Which share of S replaced by O gives Zn2AlAgS4 (I-42m) a volume per atom of 17.8 Å³, within 0.4 Å³? We address this with PBEsol calculations in the unnamed plane-wave code. Calculations are available only at 0, 25, 50, 75 and 100 %.

The first run, at 50 %, gives 15.6 Å³. This value is too low. One run does not show the direction, so we try 100 %. It gives 12.1 Å³. A linear estimate from the last two runs points to about 19 %. We run the closest available setting, 25 %. This yields 17.7 Å³. With this result inside the tolerance, the search stops.